For BaAl4 (I4/mmm), the biaxial strain in the (001) plane is sought at which the mean nearest-neighbour distance equals 2.8693 Å, with a tolerance of 0.0020 Å. The values are obtained from calculations with r2SCAN in VASP. For this purpose, computations are limited to the values 0, +1.5, +3 and +4.5 %.

An initial calculation at +1.5 % yields 2.8801 Å. It is known that stretching a crystal usually moves its atoms apart. As the value at this stage is too high, the search proceeds to 0 %, which gives 2.8680 Å.

With this result the target of 2.8693 Å is met within the tolerance, and the search is complete. Interpolation between the runs places the exact value of 2.8693 Å at about +0.16 %.